## Screening of crystals of space group P-6m2 for a target elastic constant C13

Among 10 crystals of space group P-6m2, the aim was to find one with an elastic constant C13 of 41 GPa within 4 GPa. The elastic constant C13 was calculated for one candidate at a time with MACE-MPA-0+D3(BJ) in MACE. Previously calculated values of the formation energy for the candidates are summarised below.

\begin{tabular}{lr}
\hline
candidate & formation energy (eV/atom) \\
\hline
Al2PN & -0.105 \\
Lu2ScAlO6 & -3.684 \\
WMoTe2S2 & -0.531 \\
In2SeS & -0.553 \\
AlGaIn2Se6 & -0.518 \\
BaSrPt2O6 & -1.615 \\
Y4As2S3 & -1.633 \\
B2PN & 0.056 \\
Sc2GaInO6 & -2.758 \\
B6PN5 & -0.634 \\
\hline
\end{tabular}

Earlier results for crystals of space group P-6m2 showed that those with a higher formation energy mostly had a lower elastic constant C13. This guided the choice of candidates.

The first candidate was Sc2GaInO6, for which the elastic constant C13 came out as 114 GPa.

As the last result was too high, the search moved to a higher formation energy and took B6PN5 (-0.634 eV/atom), giving 10 GPa.

The straight line through the previous two results reached the target at a formation energy of about -1.267 eV/atom. Among those left, BaSrPt2O6 was nearest, at -1.615 eV/atom, and its result was 33 GPa.

According to a linear estimate, the target corresponded to a formation energy of about -1.956 eV/atom. The next candidate was Y4As2S3 (-1.633 eV/atom), which gave 42 GPa.

With this result, the crystal that was looked for had been found.